At which pressure does the band gap of C5F4 (P2_1/c) reach 5.857 eV, within 0.010 eV? Calculations with DSH in the unnamed code answer this. The crystal structures were relaxed with r2SCAN+D3(BJ) before these calculations. Values are available at 0, 0.5, 1 and 1.5 GPa. Other settings have no entries.

We start at 0 GPa. This gives 5.970 eV.

At the end setting of the first run, the value was too high. So the search can only move one way. 0.5 GPa comes next, with a result of 5.859 eV.

That is within the tolerance. In total the search took two runs.